The aim is to find, by calculation with PBEsol in VASP 6.6.1, the biaxial strain in the (100) plane for which the density of RuWMoO8 (Cm) equals 5.89 g/cm³ within 0.01 g/cm³. Calculations are available at -1.5, -0.75, 0, +0.75 and +1.5 % and at no other settings.

We begin at -1.5 %, where the calculation yields 5.95 g/cm³. It is known that stretching a crystal usually lowers its density. Given a value that is too high, the search turns to 0 %, where the result is 5.83 g/cm³. The linear estimate from the last two runs is about -0.75 %, and the nearest available setting, -0.75 %, yields 5.89 g/cm³. With this result inside the tolerance, the search stops here, having taken three runs.

All runs described above are collected in the following table, in the order in which they were carried out.

```
strain (%)  density (g/cm³)
-1.5                   5.95
0                      5.83
-0.75                  5.89
```